Among 13 films with (001) faces that contain germanium, we looked for one with a work function of 4.51 eV, allowing 0.02 eV, and evaluated the candidates one by one with PBE in VASP. Earlier calculations give the mean nearest-neighbour distance of each candidate, listed below.

```
candidate,crystal structure,film,mean nearest-neighbour distance (Å)
PtRuSiGe(001),P2_1,9.8 Å,2.4804
HfVGe(001),I4/mmm,7.2 Å,2.6472
Rh3Ge2Sb(001),–,"10 Å, Sb at the surface",2.4989
CrMoSiGe(001),P2_1,9.7 Å,2.4460
NbIrGe(001),Pnma,14.9 Å,2.5548
Ta3Si4Ge2(001),C2,20.0 Å,2.6023
MnGe(001),P2_13,4.8 Å,2.4669
TiTa2Si4Ge2(001),C222,6.7 Å,2.5940
NiPd2IrGe2(001),P-4m2,19.3 Å,2.4847
NiGe(001),Pnma,5.8 Å,2.3530
Ta3Si5Ge(001),C2,6.6 Å,2.6267
La2GeC3(001),–,"13 Å, Ge at the surface",1.9265
CoGe(001),P2_13,4.6 Å,2.3499
```

In earlier results for films with (001) faces that contain germanium, the work function was mostly smaller where the mean nearest-neighbour distance was larger. The search uses this as a guide.

For PtRuSiGe(001), the first candidate, the work function is 4.40 eV.

The value is below the target, and the next candidate therefore has a smaller mean nearest-neighbour distance. For CrMoSiGe(001), with 2.4460 Å, the result is 4.21 eV.

The result for CrMoSiGe(001) moved away from the target, against the rule of thumb, so the mean nearest-neighbour distance is clearly not all that counts. We continued the search nonetheless. Since the result is too low, we chose CoGe(001), whose mean nearest-neighbour distance is smaller at 2.3499 Å, and obtained 4.52 eV.

This lies within the tolerance around the target of 4.51 eV, so this crystal is the one sought, found after three runs.